Calculations with PBEsol in VASP are used, one candidate at a time, to find which of 9 crystals that contain selenium has a longitudinal speed of sound of 3.27 km/s to within 0.05 km/s. Listed in the following table is the volume per atom of each candidate, as obtained in earlier calculations.

| candidate | structure | volume per atom (Å³) |
|---|---|---|
| Zn2CdSe3 | I-4m2 | 24.3 |
| Al2AgAsSe2 | I-4m2 | 23.8 |
| LiAgSe | half-Heusler | 19.3 |
| Cs4SeS4 | P-43m | 36.8 |
| Na2Zn2SeC | P4mm | 17.5 |
| AlInSe3 | R3c | 22.7 |
| Pb5TeSe4 | R-3m | 29.4 |
| Cd5Te4Se | R3m | 33.0 |
| MgSnPbSe3 | P3m1 | 25.2 |

For crystals that contain selenium, earlier results indicate that a larger volume per atom usually comes with a lower longitudinal speed of sound. The search uses this as a guide.

First, Al2AgAsSe2 is calculated, giving a longitudinal speed of sound of 4.54 km/s. With the value too high, Cs4SeS4 follows, having a larger volume per atom of 36.8 Å³. It gives 2.50 km/s. Linear estimation from the last two results gives a volume per atom of about 31.9 Å³. Of the remaining crystals, Cd5Te4Se, at 33.0 Å³, lies nearest, and it yields 3.30 km/s. With this result inside the tolerance, the search among crystals ends after three runs.